On the strain along [0001] under uniaxial stress required for a chosen mean nearest-neighbour distance in AlGa2In3N6 (P3m1)

For AlGa2In3N6 (P3m1), the mean nearest-neighbour distance is to be brought to 1.995 Å, within 0.001 Å, by varying the strain along [0001] under uniaxial stress. Calculations with PET-MAD-S 1.6+D3(BJ) in UPET 0.3.1 supply the values. Only the settings -0.5, 0, +0.5 and +1 % can be computed.

Starting at 0 %, the calculation returns 1.999 Å.
The value so far is too high. Since stretching a crystal usually moves its atoms apart, the next setting is -0.5 %. It gives 1.995 Å.
This meets the tolerance. The search is complete.